Which of 9 crystals that contain magnesium has an elastic constant C11 of 72 GPa, to within 6 GPa? We calculate the elastic constant C11 for one candidate at a time, using SevenNet-l3i5 in SevenNet.

Here is the formation energy of each candidate, as found in earlier calculations.

| candidate | structure | formation energy (eV/atom) |
|---|---|---|
| Ca2MgTeO6 | Fm-3m | −2.22 |
| MgCd2Se2S | I-4m2 | −0.83 |
| MgZrInC | P-6m2 | −0.28 |
| MgZn4Se5 | R3m | −0.82 |
| Mg4Te2SeS | P4/mmm | −0.98 |
| RbKMg2F6 | Fm-3m | −3.31 |
| MgCdPb2As4 | I-4 | −0.07 |
| Mg2Zn3O5 | R3m | −1.90 |
| MgHg4Te4Se | I-4 | −0.31 |

Among crystals that contain magnesium, a higher formation energy has mostly gone with a lower elastic constant C11 in earlier results, and this helps us decide what to try next.

Our first calculation is for MgHg4Te4Se, and it gives 49 GPa. That falls short of the target, so we choose a candidate with a lower formation energy, namely MgCd2Se2S at −0.83 eV/atom. The calculation gives 75 GPa. The result is near enough to 72 GPa, and this crystal is the one we wanted.